# Finding the biaxial strain in the (001) plane at which Fe5Co3 (C2/m) attains a target density

I searched for the biaxial strain in the (001) plane at which the calculated density of Fe5Co3 (C2/m) equals 8.37 g/cm³ within 0.03 g/cm³. All runs used PBEsol in VASP 6.6.1. I could run the calculations only at the following settings: -2.4, -1.2, 0, +1.2 and +2.4 %.

A first run at −2.4 % resulted in 8.89 g/cm³.

It is known that stretching a crystal usually lowers its density. Because the current value was too high, this pointed to −1.2 % as the next setting, and the run there gave 8.77 g/cm³.

From a straight line through the previous two runs, I estimated about +2.8 %. The nearest setting available was +2.4 %, where the value came out as 8.39 g/cm³.

Since this value lies within the tolerance, no further runs were needed, and the search took three runs in total.